An ionisation energy of 6.90 eV, within 0.10 eV, is sought among 11 films with (11-20) faces. Candidates are calculated one after another with LDA in SIESTA 5.4.2. The geometries come from an earlier relaxation with PBE.

Earlier calculations provide the band gap of all candidates. They are collected in the table below.

```
candidate         crystal structure    film  band gap (eV)
Al3SbAs2(11-20)                P3m1   8.3 Å          0.932
HfAl2PbO6(11-20)              P-3m1   7.0 Å          1.780
CaGaGeH(11-20)                 P3m1  10.4 Å          0.508
MgAl2N2(11-20)                 R-3m   4.5 Å          0.251
ZnGeO3(11-20)                   R-3   5.0 Å          1.891
MgCdTe2(11-20)                 P3m1   9.3 Å          2.009
Sc3InN4(11-20)                 R-3m   6.5 Å          0.901
CaIF(11-20)                P6_3/mmc   8.3 Å          3.717
LiTaO3(11-20)                   R3c  10.4 Å          3.274
Li2NbBiO6(11-20)                R-3   5.3 Å          0.936
SnPbTeSe(11-20)                 R3m   8.9 Å          0.811
```

In films with (11-20) faces, the band gap and the ionisation energy mostly rise together, as earlier results show. Those with a larger band gap thus tend to have a higher ionisation energy. This guided the search. First, MgAl2N2(11-20) is tried. It gives an ionisation energy of 3.91 eV. This falls short of the target. LiTaO3(11-20) is chosen next, since its band gap of 3.274 eV is larger. The result is 6.86 eV. With 6.86 eV, LiTaO3(11-20) meets the target. The search ends here.